Among 13 crystals that contain sulfur, which reaches a formation energy of -0.376 eV/atom to within 0.050 eV/atom? SIESTA 5.4.2 calculations with optB88-vdW, one candidate at a time, will tell. For all candidates, the mean atomic mass is known in advance:

| candidate | structure | mean atomic mass (u) |
|---|---|---|
| Cd7HgTe2S6 | P3m1 | 89.69 |
| ZrSnS4 | P2/m | 56.36 |
| TaCrS4 | P-6m2 | 60.20 |
| Bi4Te3Se2S | Pm | 140.87 |
| In4Se3S | P3m1 | 91.03 |
| Sn2SeS | R-3m | 87.11 |
| Mg3Se2S | I-4m2 | 43.82 |
| BaSrZr2S6 | P-6m2 | 59.98 |
| ScNbS4 | P2/m | 44.35 |
| Ge2SeS | Pmn2_1 | 64.07 |
| ZrSeS | P3m1 | 67.42 |
| Zn2CdSe2S | I-4m2 | 72.20 |
| ZrWTe2S2 | P-6m2 | 99.06 |

The mean atomic mass serves as a guide here, since earlier results for crystals that contain sulfur show that a higher mean atomic mass mostly comes with a higher formation energy.

First run: Cd7HgTe2S6, giving -0.612 eV/atom. The value falls short of the target, so the next candidate has a higher mean atomic mass. ZrWTe2S2, at 99.06 u, gives -0.713 eV/atom. The result for ZrWTe2S2 moved away from the target, against the rule of thumb, so the mean atomic mass is not all that matters. Since that is too low, Bi4Te3Se2S, with a higher mean atomic mass of 140.87 u, is next. Result: -0.335 eV/atom. It meets the target -0.376 eV/atom, and the search ends with this crystal.